Biaxial strain in the (001) plane as a means of setting the mean nearest-neighbour distance of HfRh3 (Cu3Au type)

The question taken up next concerns HfRh3 (Cu3Au type): which biaxial strain in the (001) plane gives it a mean nearest-neighbour distance of 2.73 Å, to within 0.01 Å? It is settled by calculations with r2SCAN in VASP. Calculations are available at -3.6, -2.4, -1.2 and 0 % and at no other settings.

We begin at -3.6 %, where the calculation yields 2.67 Å.
The value so far is too low. Since stretching a crystal usually moves its atoms apart, the next setting is -1.2 %, which gives 2.73 Å.
This lies within the tolerance of the target, and the search ends after two runs.